The aim was an in-plane stress of −2.227 GPa for Si2GeO6 (C222), within 0.500 GPa, by varying the biaxial strain in the (100) plane. Calculations used PBEsol in GPAW. Only -3, -1.5, +1.5 and +3 % are available as settings for the runs.

The first run, at −3 %, gives −4.687 GPa. It is known that more stretching needs more tensile stress. The result so far was too low, so the next setting was −1.5 %. This gave −2.373 GPa. The target was −2.227 GPa, and this result is within the tolerance. The search ended after two runs.